# Screening crystals of space group R3 that contain antimony for a chosen lattice parameter a

In this section I try to find which of 12 crystals of space group R3 that contain antimony has a lattice parameter a of 6.98 Å to within 0.07 Å, calculating the lattice parameter a of one candidate after another with PBE+D3(BJ) in VASP.

The mean atomic mass of every candidate is already known and is listed in the table below.

```
candidate  mean atomic mass (u)
SnSb2O6                   50.91
InSbI6                   124.75
BiSb3I12                 131.07
InBSb2                    92.29
PbSb2O6                   60.75
BiSbI6                   136.52
BSbN2                     40.15
YSbI6                    121.51
ScSbI6                   116.01
Bi3SbI12                 141.97
BiSbBr6                  101.27
SbAsI6                   119.76
```

The choice of candidates was guided by earlier results for crystals of space group R3 that contain antimony, which show that those with a higher mean atomic mass mostly have a larger lattice parameter a as well. The search begins with SnSb2O6, for which the calculation gives 5.63 Å. Since the result is too low, I chose a crystal with a higher mean atomic mass next, namely BiSbBr6 (101.27 u), and it gives 7.07 Å. From a linear estimate based on the last two results, the target lies at a mean atomic mass of about 98.12 u. I therefore chose InBSb2, the nearest remaining candidate with 92.29 u, which gives 6.95 Å. This meets the target of 6.98 Å within the tolerance, so the search ends with this crystal after three runs.